# Which of the crystals that contain niobium has the wanted shear modulus

This entry records a search among 10 crystals that contain niobium for a shear modulus of 33.27 GPa, within 3.00 GPa. I run MACE-MPA-0 in MACE for one candidate at a time.

Earlier calculations give the following volume per atom for the candidates:

<table>
<tr><th>candidate</th><th>structure</th><th>volume per atom (Å³)</th></tr>
<tr><td>TaNbWP3</td><td>P3m1</td><td>15.037</td></tr>
<tr><td>Sc2Nb2AlGa3Sb4</td><td>Cm</td><td>20.029</td></tr>
<tr><td>TiNb3O8</td><td>Cmmm</td><td>11.853</td></tr>
<tr><td>Ta4NbW3C4</td><td>Pm</td><td>13.295</td></tr>
<tr><td>Cs2NbSbO6</td><td>P4/mmm</td><td>14.619</td></tr>
<tr><td>TaNbC2</td><td>Fd-3m</td><td>11.324</td></tr>
<tr><td>NbNi2Ge</td><td>Pmmn</td><td>13.573</td></tr>
<tr><td>Nb3AlC2</td><td>P6_3/mmc</td><td>13.658</td></tr>
<tr><td>Nb4Cu3Ir</td><td>P4/mmm</td><td>15.322</td></tr>
<tr><td>Nb3PtSi4</td><td>Pm</td><td>15.211</td></tr>
</table>

I rely on a trend seen in earlier results for crystals that contain niobium: those with a larger volume per atom mostly have a lower shear modulus.

My first calculation is for Nb3PtSi4. The result is 37.35 GPa. That is too high, so I take a crystal with a larger volume per atom: Nb4Cu3Ir, with 15.322 Å³. It gives 49.00 GPa. With Nb4Cu3Ir the value went the wrong way, contrary to the rule of thumb. The volume per atom alone does not decide it, and I go on. To bring the value down I go to a larger volume per atom: Sc2Nb2AlGa3Sb4 at 20.029 Å³ gives 33.92 GPa. I stopped here, since this crystal fits the target of 33.27 GPa.